At which biaxial strain in the (001) plane does BaZrO3 (cubic perovskite) reach a band gap of 4.62 eV, within 0.02 eV? This is determined by calculations with HSE06@PBE in GPAW. Input structures: relaxed with PBE. No runs are provided outside the set 0, +1.5, +3 and +4.5 %.

Starting value: 4.72 eV at +3 %. Too high. To find the direction, the next run is made at 0 %, giving 4.97 eV.

The last two runs, joined by a straight line, give an estimate of +4.2 %. At +4.5 %, the nearest setting available, the result is 4.61 eV. This value meets the target within the tolerance, and the search is finished after three runs.